Share of Ba replaced by Sr needed for a chosen lattice parameter a in Ba3TiMoO8 (R3m)

The question is which share of Ba replaced by Sr gives Ba3TiMoO8 (R3m) a lattice parameter a of 5.7512 Å, within 0.0070 Å. It was answered by calculations with PBEsol in VASP 6.6.1. Calculations are available only at the following settings: 0, 33.3, 66.7 and 100 %.

A first calculation at 33.3 % yields 5.8579 Å. The value is above the target. With only one point the direction is not yet known, so we tried 100 % next and got 5.7528 Å. This is within the tolerance of the target, so the search stops here after two runs.